This memo describes a search for the pressure at which CdSnO2 (P4/nmm) has a volume per atom of 16.94 Å³, with a tolerance of 0.05 Å³. The calculations use optB88-vdW in CP2K 2026.2. Only the following settings can be evaluated: 0, 0.5, 1, 1.5 and 2 GPa.

The starting point is 0 GPa. The result there is 17.47 Å³. With the result too high, the next setting is chosen on the side indicated by physics: pressure lowers the volume per atom. The run at 1 GPa returns 16.92 Å³. The result is close enough to the target, and the search stops after two runs. For reference, interpolation between the runs gives about 0.964 GPa as the setting for exactly 16.94 Å³.